The task is to find, among 11 crystals that contain chlorine, one with a volume per atom of 22.0 Å³ within 0.7 Å³. Each candidate is calculated in turn with PET-OMat-S in UPET. Each candidate's mean atomic mass is listed here:

```
candidate            mean atomic mass (u)
Ga2PCl (R-3m)                       51.47
Na4MnNiCl8 (P2/m)                   34.94
RbKNaInCl6 (F-43m)                  47.51
BaCl2 (Pnma)                        69.41
CsKAgSbCl6 (F-43m)                  61.43
VClF2 (P4/mmm)                      31.10
Rb2WCl6 (Fm-3m)                     63.05
Cd4Bi6ICl (C2)                     155.49
CsLiPb2Cl6 (P4/mmm)                 76.70
PbClF (P4/nmm)                      87.22
Cs2SnI5Cl (I4mm)                   117.16
```

To choose the next candidate, use the trend seen earlier for crystals that contain chlorine: those with a higher mean atomic mass mostly have a larger volume per atom.

First comes Rb2WCl6. Its volume per atom is 30.1 Å³.

That is too high, so a crystal with a lower mean atomic mass comes next: VClF2, with a mean atomic mass of 31.10 u. It gives 18.7 Å³.

The straight line through the last two points meets the target at a mean atomic mass near 40.35 u. The candidate closest to this is Na4MnNiCl8 (34.94 u): 22.4 Å³.

Since this result meets the target within the tolerance, this crystal is the answer.